# Selection of a crystal by bulk modulus among crystals that contain carbon

Target: a bulk modulus of 62.3 GPa, within 10.0 GPa. Candidates: 13 crystals that contain carbon. Method: LDA in the unnamed code, one candidate per run. Values of formation energy for each candidate, from earlier calculations, are listed below.

| candidate | structure | formation energy (eV/atom) |
|---|---|---|
| ZnCr6GeC2 | P4/mmm | 0.051 |
| Si7SnC8 | F-43m | -0.082 |
| Ge3Sn4C | P-43m | 0.367 |
| Zr5Si2C3 | R-3m | -0.885 |
| TaC | NiAs type | -0.300 |
| ZrHfC | Pmn2_1 | -0.638 |
| Si2Pb3C | I-4m2 | 0.912 |
| Si2Ge3C | I-4m2 | 0.390 |
| Si2Ge3C | Imm2 | 0.191 |
| YTaC2 | R-3m | -0.575 |
| CaHfNi2C2 | P-4m2 | -0.321 |
| Si2Sn3C | I-4m2 | 0.535 |
| TaC | WC type | -0.253 |

Earlier results for crystals that contain carbon show that those with a higher formation energy mostly have a lower bulk modulus. This guides the choice of candidates.

Starting with Si7SnC8, the result is 215.5 GPa. Since the value is above the target, Si2Sn3C is chosen next for its higher formation energy of 0.535 eV/atom. It yields 79.2 GPa. Above target. Next is Si2Pb3C, with a higher formation energy (0.912 eV/atom). Result: 60.8 GPa. This is the required crystal. The search is complete after three runs.